# Screening of crystals that contain sodium for a given mean nearest-neighbour distance

We sought the crystal among 10 crystals that contain sodium whose mean nearest-neighbour distance is 2.80 Å, within 0.06 Å. The mean nearest-neighbour distance was calculated for one candidate at a time with SevenNet-0 in SevenNet.

The following table lists the mean atomic mass, which is known for every candidate.

| candidate | mean atomic mass (u) |
|---|---|
| NaLiAl2Si4O12 (C2) | 19.41 |
| NaFeAsO4 (Pnma) | 31.11 |
| NaLiZn3Te4 (P-43m) | 81.83 |
| Na3LiI4 (Pm-3m) | 72.94 |
| NaPbAs (P4_2/mmc) | 101.70 |
| NaHO (Pbcm) | 13.33 |
| NaBiF4 (R-3m) | 51.33 |
| KNaBi8I2O12 (Immm) | 90.82 |
| Na2In (I4/mcm) | 53.60 |
| Na2GaBC2 (P-6m2) | 25.09 |

The search is guided by a trend seen in earlier results for crystals that contain sodium. In these, a higher mean atomic mass is mostly accompanied by a larger mean nearest-neighbour distance.

1. We started with NaBiF4, which gave 2.36 Å.
2. The last result fell short of the target. We therefore moved to a higher mean atomic mass and calculated NaLiZn3Te4 (81.83 u), obtaining 2.73 Å.
3. A straight line through the last two results puts the target at a mean atomic mass of about 87.60 u. Of the remaining candidates, KNaBi8I2O12 comes nearest, at 90.82 u, and it gave 2.38 Å.
4. For KNaBi8I2O12, the result went in the wrong direction. The mean atomic mass alone therefore does not settle the outcome. Since the value was below the target, we chose a crystal with a higher mean atomic mass. The choice was NaPbAs, at 101.70 u, which gave 2.83 Å.

It is therefore the crystal that was looked for. The search required four runs.